**A hunt through films with (100) faces that contain oxygen for a target electron affinity**

Which of 9 films with (100) faces that contain oxygen has an electron affinity of 2.2 eV, within 0.1 eV? To find out, we calculate the electron affinity with PBEsol in GPAW 26.7.0 with local orbitals, one candidate at a time. The band gap of every candidate is known from previous calculations. Here they are:

| candidate | crystal structure | film | band gap (eV) |
|---|---|---|---|
| ZrTiO4(100) | Pmn2_1 | 7.8 Å | 3.7 |
| SiO2(100) | P2_1 | 4.4 Å | 5.9 |
| HfO2(100) | P4_2/nmc | 10.7 Å | 3.6 |
| ZrHfO4(100) | I-4m2 | 8.0 Å | 3.7 |
| MgAs2O6(100) | P4_2/mnm | 4.5 Å | 2.5 |
| TiSiO4(100) | Cmmm | 6.2 Å | 3.1 |
| ZnO(100) | P4_2/mnm | 11.0 Å | 1.0 |
| Zn2GeSn2O8(100) | C2/m | 15.6 Å | 1.8 |
| ZrGeO4(100) | C2/m | 11.2 Å | 3.2 |

The choice is guided by a pattern seen earlier in films with (100) faces that contain oxygen. Those whose band gap is larger mostly have a smaller electron affinity.

ZrTiO4(100) goes first, and its electron affinity comes out at 3.7 eV. That is too high, so the next pick has a larger band gap: SiO2(100), at 5.9 eV. It gives 2.2 eV. This crystal fits the target of 2.2 eV, and the search ends here.